Which of 9 films with (10-10) faces has a surface energy of 1.6 J/m², within 0.1 J/m²? The surface energy is calculated for one candidate at a time with PET-OMat-S in UPET. Earlier calculations give the mean nearest-neighbour distance of each candidate. They are listed below.

| candidate | crystal structure | film | mean nearest-neighbour distance (Å) |
|---|---|---|---|
| Ni(10-10) | hcp | 8.6 Å | 2.43 |
| VMoAs2(10-10) | P-3m1 | 5.7 Å | 2.54 |
| Al5W(10-10) | P6_322 | 4.2 Å | 2.63 |
| Cu2Ag(10-10) | P-3m1 | 7.0 Å | 2.54 |
| Li6ZnAg(10-10) | R-3m | 6.5 Å | 2.69 |
| Ta2AlC(10-10) | P6_3/mmc | 13.3 Å | 2.31 |
| LiZrTa(10-10) | P6_3/mmc | 4.1 Å | 2.86 |
| Al5Mo(10-10) | P6_322 | 4.2 Å | 2.64 |
| ZrTi2N3(10-10) | P-3m1 | 8.0 Å | 2.03 |

The choice is guided by earlier results for films with (10-10) faces. In these, a larger mean nearest-neighbour distance mostly comes with a lower surface energy. The search starts with Al5W(10-10). The result is 1.9 J/m². The result is above the target. The next candidate should have a larger mean nearest-neighbour distance. Li6ZnAg(10-10), at 2.69 Å, gives 0.6 J/m². The last two points, joined by a straight line, reach the target near a mean nearest-neighbour distance of 2.64 Å. Al5Mo(10-10) is the nearest candidate left (2.64 Å). It gives 1.8 J/m². This search ends with no crystal found. It used three runs. The wanted mean nearest-neighbour distance is expected between 2.64 Å and 2.69 Å, based on the results and the search rule. The candidates not yet computed all fall outside that range. The best result is 1.8 J/m², obtained for Al5Mo(10-10).